The task is to find, among 10 crystals that contain tin, a crystal whose band gap is 2.97 eV within 0.20 eV. Calculations with G0W0@PBEsol in VASP treat one candidate after another. A relaxation with LDA preceded these calculations and fixed the structures.

The mean atomic mass of each candidate is already known and listed below.

| candidate | structure | mean atomic mass (u) |
|---|---|---|
| SnPbO3 | Amm2 | 74.8 |
| SnSiO3 | Amm2 | 39.0 |
| GeSnO3 | Amm2 | 47.9 |
| Hf3SnO8 | P-4m2 | 65.2 |
| Sr2TiSnO6 | P4mm | 43.8 |
| MgZnSn2O6 | R3 | 42.3 |
| HfPdSn | half-Heusler | 134.5 |
| MgSnO3 | R-3 | 38.2 |
| HfPtSn | half-Heusler | 164.1 |
| Si2Ge3Sn | Imm2 | 65.5 |

The choice of candidate follows a pattern seen earlier for crystals that contain tin. Where the mean atomic mass is higher, the band gap is mostly smaller. The calculation for Hf3SnO8, the first candidate, gives 4.24 eV. Since the value exceeds the target, SnPbO3 follows, with a higher mean atomic mass of 74.8 u. It yields 2.87 eV. After two runs, SnPbO3 gives 2.87 eV and meets the target.